For LaAuO2 (Pnnm), the biaxial strain in the (010) plane is sought at which the minimum direct gap equals 2.21 eV to within 0.01 eV. The runs are done with PBEsol in VASP. The available settings are limited to 0, +0.5, +1 and +1.5 %.

A first calculation at 0 % yields 2.14 eV.

An end-of-range setting was used first. Its value was too low, and only one direction was left open. The next run, at +0.5 %, gave 2.18 eV.

A linear estimate points to roughly +0.87 %, so the next run is at the nearest setting, +1 %. It gives 2.21 eV.

The target is reached at +1 %, with 2.21 eV. In total, three runs were needed.